A worked example: screening crystals of space group Immm by formation energy

We have 11 crystals of space group Immm, and we want to find one with a formation energy of -0.88 eV/atom, within 0.07 eV/atom. The formation energy is calculated with r2SCAN in GPAW 26.7.0, one candidate at a time.

The table below lists the mean atomic mass of each candidate, which is already known:

```
candidate   mean atomic mass (u)
HgPb2TeSe2                 150.1
SiSn3O8                     42.7
Nb3RuO8                     42.3
CdPb2TeSe2                 135.4
ZrTa2C3                     81.5
ZnPb2TeSe2                 127.6
Sr2CuSO2                    50.5
HfTi2CN2                    52.4
ZrHf4N5                     87.5
HfTa2C3                     96.1
ZrSi2O6                     27.0
```

When we choose among the candidates, a pattern from earlier results helps. In crystals of space group Immm, those with a higher mean atomic mass mostly also have a higher formation energy.

The first candidate is Nb3RuO8. Its formation energy comes out as -2.49 eV/atom.

Too low. So the next pick has a higher mean atomic mass. ZnPb2TeSe2, with 127.6 u, gives -0.48 eV/atom.

From a straight line through the two most recent results, we aim for a mean atomic mass of about 110.6 u. The nearest candidate left is HfTa2C3, at 96.1 u, and the calculation gives -0.89 eV/atom.

We can stop here: this crystal meets the target of -0.88 eV/atom.